### Picking a crystal from the crystals of space group Imm2 that contain sulfur by its formation energy

Using PBEsol in GPAW 26.7.0, I compute the formation energy of one candidate after another among 12 crystals of space group Imm2 that contain sulfur until one is at -0.61 eV/atom to within 0.02 eV/atom. From earlier calculations I already have the volume per atom of each candidate:

| candidate | volume per atom (Å³) |
|---|---|
| Nb2SiS | 15.777 |
| Zn2CdS3 | 20.854 |
| Cd5SeS4 | 25.242 |
| Mg2Sn3SeS4 | 22.021 |
| Mg2Cd3SeS4 | 19.363 |
| NaLi5S3 | 16.746 |
| Cd3TeSeS | 28.631 |
| MnCd2S3 | 23.265 |
| Zn2HgSeS2 | 22.046 |
| Mg2Pb3SeS4 | 23.137 |
| Ge2SeS3 | 19.851 |
| CsInP2S6 | 26.408 |

Among crystals of space group Imm2 that contain sulfur, a larger volume per atom has mostly gone with a higher formation energy in earlier results, so I let that guide the choice.

Starting with Mg2Pb3SeS4, I get a formation energy of -0.83 eV/atom.

The result is below the target, so I picked CsInP2S6, with a larger volume per atom of 26.408 Å³. Result: -0.49 eV/atom.

Linear estimate: volume per atom about 25.254 Å³. Nearest remaining: Cd5SeS4, 25.242 Å³. Result: -0.62 eV/atom.

Good enough: this crystal meets the target, and it took three runs.